Finding a crystal with the wanted formation energy among crystals that contain aluminium

We have 14 crystals that contain aluminium and want the one whose formation energy is -0.9030 eV/atom, give or take 0.0600 eV/atom. Using PBE in Quantum ESPRESSO, we compute the formation energy candidate by candidate.

Here are the candidates with their known mean atomic mass:

| candidate | structure | mean atomic mass (u) |
|---|---|---|
| ScAl2Ga3N6 | Cm | 33 |
| YAl3Ga2N6 | Cm | 33 |
| Al3InAsPN2 | Pm | 41 |
| Mn2AlP2 | Cmmm | 40 |
| Al5Ni2 | R-3m | 36 |
| AlNi4CuSe8 | F-43m | 68 |
| Ti3AlN4 | Pm-3m | 28 |
| GaAl3N4 | R-3m | 26 |
| Al4AsP3 | P-43m | 34 |
| CaAl2SiPb | P3m1 | 66 |
| Al4GaAs5 | R3m | 55 |
| NaAlSiO4 | P6_3 | 20 |
| AlAg | P4/mmm | 67 |
| AlCoMo | P31m | 61 |

The choice is guided by earlier results for crystals that contain aluminium, in which those with a higher mean atomic mass mostly have a higher formation energy.

1. Our first calculation, for Al4GaAs5, gives -0.4594 eV/atom.
2. Above the target, so we choose Al3InAsPN2, whose mean atomic mass of 41 u is lower, and obtain -0.4571 eV/atom.
3. The result for Al3InAsPN2 moved away from the target, against the rule of thumb, so the mean atomic mass is not all that counts. We carry on with the search. Since the result is above the target, we pick ScAl2Ga3N6, with a lower mean atomic mass of 33 u. Result: -0.9268 eV/atom.

That is within the tolerance, so the search is over.